Which of 11 crystals that contain indium reaches a minimum direct gap of 4.00 eV, within 0.20 eV? Candidates are calculated one after another with HSE06@PBE in GPAW 26.7.0. Geometries come from an earlier relaxation with r2SCAN.

Known mean atomic mass for all candidates is listed below.

```json
[
  {"candidate": "InNO4", "structure": "P3_121", "mean atomic mass (u)": 32},
  {"candidate": "Al3In2As4P", "structure": "Cm", "mean atomic mass (u)": 64},
  {"candidate": "YInSi2O7", "structure": "C2", "mean atomic mass (u)": 34},
  {"candidate": "InBO3", "structure": "R-3c", "mean atomic mass (u)": 35},
  {"candidate": "Al2InSb3", "structure": "P3m1", "mean atomic mass (u)": 89},
  {"candidate": "Lu3InO6", "structure": "Pm", "mean atomic mass (u)": 74},
  {"candidate": "AlGa4In3P8", "structure": "Pm", "mean atomic mass (u)": 56},
  {"candidate": "Ga2InP3", "structure": "Cmc2_1", "mean atomic mass (u)": 58},
  {"candidate": "AlInSbAs", "structure": "Pmm2", "mean atomic mass (u)": 85},
  {"candidate": "InAlN2", "structure": "Pna2_1", "mean atomic mass (u)": 42},
  {"candidate": "GaIn5P6", "structure": "P3m1", "mean atomic mass (u)": 69}
]
```

The choice is guided by earlier results for crystals that contain indium: where the mean atomic mass is higher, the minimum direct gap is mostly smaller.

The first candidate is AlInSbAs, with a minimum direct gap of 0.71 eV. To raise the value, InAlN2 (mean atomic mass 42 u, so lower) is tried: 2.73 eV. InNO4 follows, chosen for its lower mean atomic mass of 32 u. Result: 4.02 eV. The result lies within the tolerance, so the search stops at this crystal.